We want the biaxial strain in the (0001) plane at which PtSe2 (CdI2 type) has a volume per atom of 20.12 Å³, within 0.03 Å³. To find it, runs are made with PBE+D3(BJ) in the unnamed code. Runs are possible at 0, +1, +2 and +3 % and at no other settings.

At 0 %, the starting point, the result is 19.80 Å³. As things stand the result is too low. We know that stretching a crystal usually gives it more volume, and this points towards +2 %. That setting gives 20.06 Å³. The last step helped but did not reach the target. The next run, further along at +3 %, gives 20.20 Å³. The search ends without a setting that fits. Between +2 % and +3 %, which sit next to each other among the available settings, the results bracket 20.12 Å³ but both miss the tolerance. The nearer one is +2 %, giving 20.06 Å³, and a straight-line estimate places the target at about +2.4 %.